Density of Ba3ZrTi2Se9 (P4mm) as a function of biaxial strain in the (100) plane

We search for the biaxial strain in the (100) plane that brings the density of Ba3ZrTi2Se9 (P4mm) to 5.45 g/cm³. The tolerance is 0.01 g/cm³. All runs use PBEsol in VASP 6.6.1. Runs are possible only at -2.4, -1.2, 0, +1.2 and +2.4 %.

A run at 0 % comes first. It gives 5.57 g/cm³. The value so far is too high. We know that stretching a crystal usually lowers its density. This points to +2.4 % as the next setting. It gives 5.45 g/cm³. This result meets the target. The search stops after two runs.